Using MACE-MPA-0 in MACE 0.3.16, the elastic constant C11 is calculated for candidates from 8 crystals of space group P-3m1 in turn until one lies within 10.0 GPa of 324.6 GPa.

The table lists the mean nearest-neighbour distance of each candidate, taken from earlier calculations.

| candidate | mean nearest-neighbour distance (Å) |
|---|---|
| GaIn2Sb3 | 2.97 |
| LaGa2BiO6 | 2.03 |
| Hf2TaC2N | 2.26 |
| SrCd2Bi2 | 3.09 |
| TiAl3Pt2 | 2.68 |
| ReMo2O9 | 1.90 |
| Ba3ZrHf2O9 | 2.28 |
| Ti2Co3Si4 | 2.32 |

The candidates are crystals of space group P-3m1. For such crystals of space group P-3m1, earlier results link a larger mean nearest-neighbour distance with a lower elastic constant C11 in most cases. The choice relies on this link.

SrCd2Bi2 is calculated first and gives 48.1 GPa. The result is too low, so the next candidate has a smaller mean nearest-neighbour distance: Ti2Co3Si4, at 2.32 Å. It gives 221.8 GPa. To bring the value up, LaGa2BiO6 is calculated next, with a smaller mean nearest-neighbour distance of 2.03 Å. It yields 158.4 GPa. The result for LaGa2BiO6 moved away from the target, against the rule of thumb, so mean nearest-neighbour distance alone does not decide the outcome. The search continues. To bring the value up, ReMo2O9 is calculated next, with a smaller mean nearest-neighbour distance of 1.90 Å. It yields 327.6 GPa. This is within the tolerance. The search ends after four runs with this crystal.